Protocol: selecting one of the crystals that contain calcium by its density

Aim: a crystal among 12 crystals that contain calcium with a density of 4.4 g/cm³, within 0.2 g/cm³. Method: MACE-MPA-0+D3(BJ) in MACE 0.3.16, one candidate at a time. Known beforehand is the mean atomic mass of each candidate, as listed here:

| candidate | mean atomic mass (u) |
|---|---|
| Ca2TaGaN4 (P4mm) | 48.4 |
| SrCaO2 (P-3m1) | 39.9 |
| Ba2Ca2BiAsS (I4mm) | 95.8 |
| CaSn3Se3S (Pm-3m) | 83.1 |
| Ca2SiGeN4 (I-4) | 29.6 |
| BaCa2SbN (P4/mmm) | 70.7 |
| CaSn3Pb2O9 (P4mm) | 63.6 |
| BaCaHf2O6 (I-42m) | 63.0 |
| Ca3N2 (R-3c) | 29.6 |
| CsCaF3 (cubic perovskite) | 46.0 |
| CaBeO4 (P2_1/c) | 18.8 |
| CaH2O2 (P-3m1) | 14.8 |

I guide the choice by a trend seen in earlier results for crystals that contain calcium: those with a higher mean atomic mass mostly have a higher density. Run 1: CaSn3Se3S, with a density of 5.3 g/cm³. The value is above the target. I move to BaCa2SbN, whose mean atomic mass is lower (70.7 u), and obtain 4.5 g/cm³. This is the crystal sought. The search is complete.